This entry searches 12 crystals of space group C2/m for an effective hole mass of 0.433 mₑ, within 0.070 mₑ. Each candidate is calculated in turn with r2SCAN in VASP. The minimum direct gaps of the candidates come from earlier calculations. They are as follows.

| candidate | minimum direct gap (eV) |
|---|---|
| CdPb4Te5 | 1.30 |
| HfSi3S8 | 0.78 |
| LiAsSe2 | 0.49 |
| La4Y2O9 | 4.37 |
| Al2Ga2GeO8 | 3.81 |
| ZrPtSn2S8 | 1.08 |
| Sc2AlIn2N5 | 2.04 |
| Sc4Ga3N7 | 1.38 |
| Ba2CuAg3O4 | 1.98 |
| In2CoAg3O6 | 1.37 |
| LaLuSe3 | 1.60 |
| TlAg3Se2 | 0.74 |

Earlier results for crystals of space group C2/m show that a larger minimum direct gap mostly goes with a larger effective hole mass. This guides the choice of candidates. Starting with La4Y2O9 gives 1.990 mₑ. This is too high. A crystal with a smaller minimum direct gap is next: Sc2AlIn2N5, with 2.04 eV. It gives 0.722 mₑ. By a straight line through the last two results, the target lies at a minimum direct gap of about 1.51 eV. Among those not yet calculated, LaLuSe3 is closest, with 1.60 eV. Its result is 0.414 mₑ. This crystal is the match. The search took three runs.